### The volume per atom of Al3InAs2P2 (Pm) as a function of biaxial strain in the (001) plane

At which biaxial strain in the (001) plane does the volume per atom of Al3InAs2P2 (Pm) reach 23.38 Å³, within 0.04 Å³? We answered this with calculations using PBE+D3(BJ) in CP2K 2026.2. The available runs are restricted to 0, +0.8, +1.6 and +2.4 %, and intermediate settings were not computed.

The search began at 0 %, where the value is 22.81 Å³. It is known that stretching a crystal usually gives it more volume. As the value so far is too low, the search turned to +0.8 %, where the result was 23.08 Å³. By a linear estimate from the last two results the target lies near +1.69 %, so the next run was at +1.6 %, the closest available, giving 23.35 Å³. This is within the tolerance, which ends the search after three runs.